# The strain along [100] under uniaxial stress at which W3MoO12 (I4mm) reaches a set volume per atom

At which strain along [100] under uniaxial stress does the volume per atom of W3MoO12 (I4mm) come to 13.764 Å³, within 0.020 Å³? The search answers this with PET-OMAD-S calculations in UPET 0.3.1. Calculations are available only at -2.4, -1.2, 0, +1.2 and +2.4 %.

The first run is at 0 %. It gives 13.923 Å³.

A result that is too high calls for a change of setting. The change is chosen because stretching a crystal usually gives it more volume. -1.2 % is taken next. It yields 13.833 Å³.

By a straight line through the last two results, the target lies at about -2.1 %. Of the available settings, -2.4 % is nearest. It yields 13.759 Å³.

The result matches the target of 13.764 Å³ within the tolerance. No further run is needed.